This search goes through 13 crystals that contain lead to find one with an elastic constant C12 of 20.4 GPa within 4.0 GPa. Candidates are calculated one by one using PET-OMAD-S in UPET 0.3.1. The table below lists the mean nearest-neighbour distance of each candidate, taken from earlier calculations.

```
candidate	mean nearest-neighbour distance (Å)
NaPb (P4/mmm)	3.3567
Cd3Pb3B2C2 (P-6m2)	2.3827
MgPb2SeS2 (I4/mmm)	2.7214
CdPb2S3 (P-3m1)	2.8326
Mg4PbSe2S3 (I4mm)	2.5818
GePbC2 (P-4m2)	2.0748
Si4GePbN8 (R3m)	1.8855
Cu2PbAsP (P4mm)	2.4956
SiPb2C (P-4m2)	2.4271
Sr3PbO (Pm-3m)	2.7700
NbPbO3 (cubic perovskite)	2.1898
ZnPbSeS (P3m1)	2.4880
TiPbN2 (P4/nmm)	2.0421
```

We can use a trend from earlier results here. For crystals that contain lead, those with a larger mean nearest-neighbour distance mostly have a lower elastic constant C12.

1. For MgPb2SeS2, the first crystal we try, the result is 51.8 GPa.
2. Since the result is too high, the next candidate should have a larger mean nearest-neighbour distance. We take CdPb2S3 (2.8326 Å) and get 47.2 GPa.
3. To bring the result down, we choose NaPb, whose mean nearest-neighbour distance of 3.3567 Å is larger. Its result is 18.2 GPa.

We found it: NaPb comes out at 18.2 GPa, within tolerance, after three runs.